A wanted Sommerfeld coefficient among crystals that contain tin

Among 10 crystals that contain tin, which one comes to a Sommerfeld coefficient of 0.964 mJ/(K²·mol of atoms), within 0.200 mJ/(K²·mol of atoms)? To find out, PBEsol+DMFT calculations are run in w2dynamics, one crystal at a time. All structures used here come from an earlier relaxation with r2SCAN. The calculations assume a paramagnet at 600 K. From previous calculations, the maximum instantaneous d-shell moments of the candidates are:

| candidate | structure | max. instantaneous moment of a d shell (μB) |
|---|---|---|
| CoCuSn4 | P4/mmm | 1.4 |
| AgAuPdSn2 | P3m1 | 0.7 |
| Ni3Sn | Cu3Au type | 1.0 |
| Ga2Co3Sn2 | Immm | 1.4 |
| CoAuSn4 | P4/mmm | 1.4 |
| CoIr2Sn3 | Cmmm | 1.4 |
| Ga4Co6GeSn3 | C2 | 1.4 |
| V3Sn | Pm-3n | 2.0 |
| Fe2Sn3Pb | Fmm2 | 2.3 |
| Ga4Co6Ge3Sn | C2 | 1.4 |

To choose among the candidates, we use what earlier results show for crystals that contain tin: a larger maximum instantaneous d-shell moment mostly comes with a larger Sommerfeld coefficient.

1. Candidate 1 is Fe2Sn3Pb. The calculation gives 23.058 mJ/(K²·mol of atoms).
2. Since the value lies above the target, we take AgAuPdSn2, whose maximum instantaneous d-shell moment is smaller at 0.7 μB. Its result is 0.721 mJ/(K²·mol of atoms).
3. Below the target. Next is Ni3Sn, with a maximum instantaneous d-shell moment of 1.0 μB, which is larger. The calculation gives 2.284 mJ/(K²·mol of atoms).

Summary after three runs: the wanted crystal should have a maximum instantaneous d-shell moment somewhere between 0.7 μB and 1.0 μB, going by the results and the rule behind the search. The untried candidates all lie outside this range, so the search ends here. The closest value obtained was 0.721 mJ/(K²·mol of atoms), for AgAuPdSn2.